At which strain along [111] under uniaxial stress does the uniaxial stress of PbTe (rock salt) equal 0.33 GPa, within 0.06 GPa? The question is answered by PBE calculations in CP2K. No settings other than -1.5, -0.75, +0.75 and +1.5 % are accessible to calculation.

Starting at -0.75 %, the calculation gives -0.31 GPa.

At this stage the result was too low. It is known that more stretching needs more tensile stress. Accordingly, the search moved to +0.75 %, where the calculated value was 0.31 GPa. This satisfies the tolerance. In total the search comprised two runs.